# FeCoSn2 (P6/mmm): solving for the share of Co replaced by Ni at a given density of states near the Fermi level

Question: at which share of Co replaced by Ni does the density of states near the Fermi level of FeCoSn2 (P6/mmm) reach 0.702 states/eV per atom, within 0.003 states/eV per atom? We answer it with calculations using PBE in Quantum ESPRESSO 7.5. The available settings are 0, 33.3, 66.7 and 100 %. There are no runs at any other setting.

We start at 100 %. That gives 0.693 states/eV per atom. We started at one end of the settings and landed too low. So the search continues on the only side left, with 66.7 %, giving 0.709 states/eV per atom. The search ends without a match. The target of 0.702 states/eV per atom falls between the results for 66.7 % and 100 %, which are neighbours, but both miss the tolerance. 66.7 % comes closest with 0.709 states/eV per atom. Interpolating linearly gives about 81 % for the target.